### Search over biaxial strain in the (001) plane for a chosen Fermi velocity of TiWSi2 (Pmm2)

Question: at which biaxial strain in the (001) plane does the Fermi velocity of TiWSi2 (Pmm2) reach 5.96 ×10⁵ m/s, within 0.01 ×10⁵ m/s? Answered with PBE calculations in ABINIT. The crystal structures had been relaxed with r2SCAN before these calculations. Calculations can be done at -1, 0, +1 and +2 % only.

Run 1 at 0 % yields 5.86 ×10⁵ m/s. Below target. To find the direction, a second run at -1 %: 5.73 ×10⁵ m/s. The last two points put the target near +0.8 % on a straight line. Run at +1 %, the nearest available, gives 5.96 ×10⁵ m/s. This is within the tolerance, so the search ends.